I am looking for a crystal among 10 crystals that contain indium whose band gap is 0.83 eV, give or take 0.04 eV. Each candidate is calculated separately with r2SCAN in VASP 6.6.1. Before these calculations, all structures had been relaxed with PBEsol. For each candidate I already have the mean atomic mass:

```
candidate	structure	mean atomic mass (u)
AlIn4As5	I-4m2	86
AlInAs2	R3m	73
GaIn3As2P2	Pmm2	78
Sc3GaInN5	I4mm	39
GaInAsP	Pm	73
In3Sb2As	P-3m1	110
InAu3	P-3m1	176
GaInSb2	F-43m	107
Ga4InSbAs4	R3m	82
Al2GaInN4	P4/mmm	37
```

Earlier results for crystals that contain indium show that those with a higher mean atomic mass mostly have a smaller band gap. This relation guides the choice among the candidates.

Starting with In3Sb2As, I obtain a band gap of 0.00 eV. The value lies below the target, which points to a lower mean atomic mass. The next candidate is Sc3GaInN5, with 39 u, and it yields 0.84 eV. That is within tolerance of the target, so this is the crystal the search was for.